Finding the biaxial strain in the (0001) plane that gives PdTe (NiAs type) a target basal-plane product of resistivity and mean free path

For PdTe (NiAs type), the biaxial strain in the (0001) plane is changed until the basal-plane product of resistivity and mean free path comes to 12.071 ×10⁻¹⁶ Ω m², within 0.100 ×10⁻¹⁶ Ω m². Method: r2SCAN. Program: the unnamed code. Runs are available only at -1.5, -0.75, 0, +0.75 and +1.5 %.

Run 1 at −1.5 % gives 14.246 ×10⁻¹⁶ Ω m². The first run used the setting at the end of the range, and its value was too high. Only settings on one side remain. The next run uses 0 % and gives 13.529 ×10⁻¹⁶ Ω m². That step was too small. The next run goes further, to +0.75 %. It gives 12.791 ×10⁻¹⁶ Ω m². A straight line through the last two runs reaches the target at about +1.48 %. The nearest setting available is +1.5 %. It gives 12.106 ×10⁻¹⁶ Ω m². This is within the tolerance. The search ends.